Among 12 crystals of space group R3m, we looked for an effective hole mass of 0.56 mₑ to within 0.03 mₑ, calculating one candidate at a time with r2SCAN in VASP 6.6.1. Before these calculations, all structures had already been relaxed with PBEsol.

From earlier calculations we had the following values of band gap for the candidates.

```
candidate   band gap (eV)
Sc2Zn2CdO6           1.88
Cd2PI                0.46
ScAl2InN4            2.01
Y2ScInN4             1.24
AlBAsN               0.54
TlBiTeSe             0.43
TiSnPb2O6            2.97
Zn2Ga2CdO6           0.70
Mg4SnTe4Se           0.51
LiSbSO               1.71
Zn3Pb2SeS4           0.58
YSc3Ga3N7            1.09
```

The choice followed earlier results for crystals of space group R3m, in which a larger band gap was mostly accompanied by a larger effective hole mass.

We started with TiSnPb2O6, which gave 0.77 mₑ.

Since the result was too high, we chose ScAl2InN4, with a smaller band gap (2.01 eV). Its result was 0.71 mₑ.

Too high. The next candidate, LiSbSO, had a smaller band gap of 1.71 eV and came out at 0.68 mₑ.

The last two results, on a straight line, pointed to a band gap of about 0.51 eV. Among those left, Mg4SnTe4Se (0.51 eV) was nearest. Its result was 0.58 mₑ.

Mg4SnTe4Se met the target with 0.58 mₑ, after four runs.